Finding the pressure at which AlB3As2N6 (P3m1) reaches a target volume per atom

To find the pressure at which the volume per atom of AlB3As2N6 (P3m1) is 10.291 Å³, within 0.040 Å³, I ran a series of calculations with r2SCAN+D3(BJ) in VASP. Bear in mind that the calculations can be set up at 0, 1, 2 and 4 GPa and at no other settings.

To begin with I tried 0 GPa, which gave 10.686 Å³. The value so far was too high, and since pressure lowers the volume per atom, the next setting had to lie on the side that corrects this. I chose 1 GPa, which gave 10.452 Å³. A straight line through the last two runs reaches the target at about 1.7 GPa, and the nearest setting available is 2 GPa, which gave 10.269 Å³. Since this lies within the tolerance, the search was complete after three runs.